Searching crystals that contain gallium for a target minimum direct gap

We look among 14 crystals that contain gallium for a minimum direct gap of 0.859 eV, within 0.100 eV. The minimum direct gap is computed for a single candidate at a time, using r2SCAN in VASP.

The volume per atom of every candidate is already known from earlier calculations. Here they are.

| candidate | volume per atom (Å³) |
|---|---|
| GaAlN2 (I-42d) | 10.91 |
| AlGa2As2N (I-4m2) | 18.44 |
| GaInN2 (Pmn2_1) | 13.40 |
| GaInCdTe4 (P222) | 34.58 |
| GaCuS2 (P6_3/mmc) | 19.25 |
| Al2GaInN4 (Amm2) | 11.88 |
| AlGaBP3 (P3m1) | 17.47 |
| Al3GaRu2 (C2) | 13.76 |
| AlGa2In2P5 (R3m) | 22.43 |
| Al2GaInP4 (Amm2) | 21.65 |
| Ga5As2P3 (C2) | 21.18 |
| Al4Ga2Sb5As (Cm) | 28.22 |
| Y2GaInO6 (P-6m2) | 13.31 |
| AlGaBN3 (P3m1) | 9.29 |

For crystals that contain gallium, earlier results point one way. When the volume per atom is larger, the minimum direct gap is mostly smaller. That helps decide which candidate to try.

1. First up is Ga5As2P3, with a minimum direct gap of 1.768 eV.
2. That is too high. So the next crystal should have a larger volume per atom. We pick Al4Ga2Sb5As, with 28.22 Å³. It gives 0.834 eV.

This crystal is the one that was sought, and the search stops.